The aim is to find the pressure that brings the lattice parameter a of ZrTe (Pnma) to 7.268 Å, to within 0.004 Å. Calculations use MACE-MPA-0 in MACE 0.3.16. Any run has to use one of 0, 1, 2 and 3 GPa.

A first run at 0 GPa returns 7.315 Å. So far the result is too high. Given that pressure usually shortens the lattice parameters, 2 GPa is the natural next step, and it gives 7.267 Å.

This lies within the tolerance of the target, so the search ends after two runs. Between the runs, an interpolation puts exactly 7.268 Å at about 1.96 GPa.